For MnCuB8 (C2/m), the question is which pressure gives a mean nearest-neighbour distance of 1.766 Å within 0.001 Å. Each run is a PBEsol calculation in VASP 6.6.1. Calculations are available only at 0, 1.5, 3 and 6 GPa.

A first calculation at 0 GPa yields 1.768 Å. So far the value is too high. It is known that pressure usually brings the atoms closer together. Accordingly 1.5 GPa is tried next and yields 1.765 Å. The setting 1.5 GPa meets the target, giving 1.765 Å. Exactly 1.766 Å would lie at about 1.00 GPa, interpolated between the runs.